Tuning of the density of SrTiO3 (cubic perovskite) by strain along [111] under uniaxial stress

Sought is the strain along [111] under uniaxial stress at which SrTiO3 (cubic perovskite) has a density of 5.07 g/cm³, within 0.01 g/cm³. Calculations with rigid-ion Morse in LAMMPS 22 Jul 2025 are used. Results can be obtained at -1.6, -0.8, 0, +0.8 and +1.6 % and at no intermediate or additional settings.

A first run is made at 0 %, giving 5.05 g/cm³.

It is known that stretching a crystal usually lowers its density. With the current value too low, −0.8 % was therefore chosen next, and 5.07 g/cm³ was obtained. With this, 5.07 g/cm³ is matched within the tolerance after two runs, and the search is closed.